## The pressure that gives Ni3Cu (Cu3Au type) a chosen maximum zone-centre phonon frequency without LO shift

For Ni3Cu (Cu3Au type), the maximum zone-centre phonon frequency without LO shift depends on pressure. The aim is a value of 275.36 cm⁻¹, within 1.00 cm⁻¹. The calculations are done with MACE-MPA-0 in MACE. The settings at which a calculation may be performed are restricted to 0, 2, 4, 6 and 8 GPa.

Start at 0 GPa. The result is 262.10 cm⁻¹. The first run used a setting at one end of the range. Its result was too low. Only settings on one side remain. The next run uses 2 GPa. It gives 268.88 cm⁻¹. A linear estimate puts the target near 3.9 GPa. The nearest setting available is 4 GPa. There the result is 275.46 cm⁻¹. The target is 275.36 cm⁻¹, and this is within the tolerance. We stop here.